We want to find the pressure at which Si3Ge (R3m) has a density of 3.257 g/cm³, within 0.007 g/cm³. The runs are done with PBEsol, using VASP. We should keep in mind that runs can only be made at the following settings: 0, 1, 2, 3 and 4 GPa.

A first run at 4 GPa yields 3.290 g/cm³.
The value so far is too high. Since pressure raises the density, the next setting should lie on the side this indicates, and so we take 2 GPa, which gives 3.225 g/cm³.
A linear estimate from the last two runs puts the target at roughly 3.0 GPa. The nearest setting is 3 GPa, which gives 3.258 g/cm³.
With this the target of 3.257 g/cm³ is reached within the tolerance, and the search ends after three runs.